This search goes through 10 point defects in crystals that contain selenium one at a time, calculating the change in volume per atom with PBE+D3(BJ) in the unnamed code, until one reaches 1.43 % within 0.08 %.

For each candidate, the distance to the site's neighbours from earlier calculations is as follows:

```
candidate	crystal structure	defect	mean distance to neighbours (Å)
Ga8Te2Se3S3	P3m1	Ge-doped, cell of 48 atoms	2.6280
BiSbTeSe2	R3m	I-doped, cell of 35 atoms	3.1635
NbSnSeS3	P3m1	W-doped, cell of 24 atoms	2.4908
GaIn3Se3S	P3m1	As-doped, −3% biaxial strain in the (0001) plane, cell of 32 atoms	2.5720
TaPt3Se6S2	Pm	N-doped, cell of 36 atoms	2.0800
NbWSeS3	P3m1	Br-doped, cell of 24 atoms	2.5960
InSe	P6_3/mmc	Sn-doped, cell of 32 atoms	2.7778
TaWSe3S	P3m1	Nb-doped, cell of 24 atoms	2.5249
HfTaTeSe3	Pm	12.5% Y	2.7774
NbWSe2S2	P-6m2	P-doped, cell of 24 atoms	2.4471
```

Going by earlier results for point defects in crystals that contain selenium, candidates with a larger distance to the site's neighbours should mostly have a larger change in volume per atom, so the choice is made on that basis.

1. The first candidate is N-doped TaPt3Se6S2, with a change in volume per atom of −0.67 %.
2. The value is too low, so the next candidate, HfTaTeSe3 with 12.5% Y, has a larger distance to the site's neighbours (2.7774 Å). It yields 1.23 %.
3. A straight line through the last two results puts the target at a distance to the site's neighbours of about 2.8508 Å. Of those left, Sn-doped InSe comes nearest (2.7778 Å), and it gives 0.60 %.
4. Sn-doped InSe does not follow the rule of thumb: its result lies further from the target, so the distance to the site's neighbours alone is not enough. We continued. Since the value falls short, we chose I-doped BiSbTeSe2, with a larger distance to the site's neighbours of 3.1635 Å, and obtained 1.42 %.

That identifies the crystal sought, and no further candidates are needed.